**A mean nearest-neighbour distance to order: picking from crystals that contain tin**

To find which of 11 crystals that contain tin reaches a mean nearest-neighbour distance of 2.77 Å, to within 0.04 Å, the candidates go through SevenNet-l3i5 calculations in SevenNet 0.13.0 one at a time. The following table lists the known mean atomic mass of each candidate.

| candidate | structure | mean atomic mass (u) |
|---|---|---|
| Si5Sn3 | P-43m | 62 |
| Al2SnO5 | Pnma | 32 |
| In2SnTe | I-42d | 119 |
| KScSn2O6 | P4/mmm | 42 |
| ZrGe3Sn2O9 | P-3m1 | 46 |
| Hf3SnO8 | P-4m2 | 65 |
| Mg2SnO4 | I-42d | 33 |
| GeSn2C | P-4m2 | 81 |
| Ti2SnPbO6 | P4/mmm | 52 |
| SnPb3Te4 | Pm-3m | 156 |
| AuHgSn8 | C222 | 135 |

Earlier results for crystals that contain tin show that those with a higher mean atomic mass mostly have a larger mean nearest-neighbour distance. This guides the choice of the next candidate.

The search starts with Hf3SnO8, whose mean nearest-neighbour distance turns out to be 2.05 Å.

Since the result is too low, the search turns to In2SnTe, whose mean atomic mass is higher at 119 u. Its result is 2.89 Å.

That is too high, so the next candidate should have a lower mean atomic mass: GeSn2C, at 81 u. It gives 2.37 Å.

In2SnTe gave the closest result, 2.89 Å, but it does not settle the question. The runs so far and the rule guiding the search suggest that the crystal in question would have a mean atomic mass from 81 u to 119 u. No untried candidate falls within those bounds, so the search ends here without a hit.